The aim is to find the thickness of a film with (100) faces that brings the mean nearest-neighbour distance of GeSn4Te5 (I4) to 2.8178 Å, within 0.0040 Å. We answer this with HSE06 in the unnamed code. The available settings are limited to 4.9, 9.8, 14.7 and 19.7 Å.

A first run at 14.7 Å gives a value of 2.9009 Å. Since one run alone does not reveal the direction and the value is too high, we try 19.7 Å next and obtain 2.9078 Å.

Reversing direction, we calculate at 4.9 Å and find 2.8192 Å. The result meets the target of 2.8178 Å within the tolerance, so the search stops after three runs.